A search was made for the biaxial strain in the (100) plane at which the volume per atom of ZrHf3O8 (P-4m2) equals 10.95 Å³ to within 0.01 Å³, using PET-MAD-S 1.6 as implemented in UPET 0.3.1. Calculations are available only at -1.5, -1, -0.5 and 0 %, so the search is confined to these settings.

At 0 %, the initial run yields 11.15 Å³. It is known that stretching a crystal usually gives it more volume. As the result so far was too high, the search continued with -0.5 %, yielding 11.09 Å³. A linear estimate based on the two most recent runs places the target near -1.67 %, so the next calculation is made at -1.5 %, the closest available setting. It yields 10.95 Å³. This is close enough to the target of 10.95 Å³, and the search ended after three runs.